At which biaxial strain in the (001) plane does the density of AlIn3As4 (Cm) reach 5.314 g/cm³, within 0.004 g/cm³? Calculations with PBEsol in GPAW 26.7.0 are used to answer this. Calculations are available at -1.5, -1, -0.5 and 0 % and at no other settings.

The first run, at 0 %, gives 5.228 g/cm³. So far the result is too low. It is known that stretching a crystal usually lowers its density, and this points the search toward −0.5 %. The value there is 5.256 g/cm³. According to a straight line through the two most recent results, the target lies at about −1.54 %. Since the nearest setting available is −1.5 %, the next run is made there and gives 5.314 g/cm³. That is close enough to the target of 5.314 g/cm³, so no further run is needed.